Crystals of space group F-43m: matching a target elastic constant C12

Which of 8 crystals of space group F-43m has an elastic constant C12 of 49 GPa, within 1 GPa? Each candidate is calculated in turn. The calculations use HSE06 in the unnamed plane-wave code. For each candidate, the formation energy is known from previous calculations. The table collects these values.

| candidate | formation energy (eV/atom) |
|---|---|
| HfTiAl4 | -0.430 |
| NbVMo2 | -0.079 |
| NbRuMo2 | -0.070 |
| NbWMo2 | -0.067 |
| ZrMnIrGe | -0.273 |
| TiMnIrGe | -0.407 |
| TiNbMo2 | -0.024 |
| HfMnIrGe | -0.283 |

Among crystals of space group F-43m, a higher formation energy mostly goes with a higher elastic constant C12. Earlier results show this. The choice of candidate follows from it. NbVMo2 is calculated first. Its elastic constant C12 is 165 GPa. That is too high. The next candidate has a lower formation energy. It is TiMnIrGe, with a formation energy of -0.407 eV/atom. It gives 159 GPa. The result is too high. Next comes HfTiAl4, with a lower formation energy of -0.430 eV/atom. Its value is 49 GPa. The match is found. The search ends here, after three runs.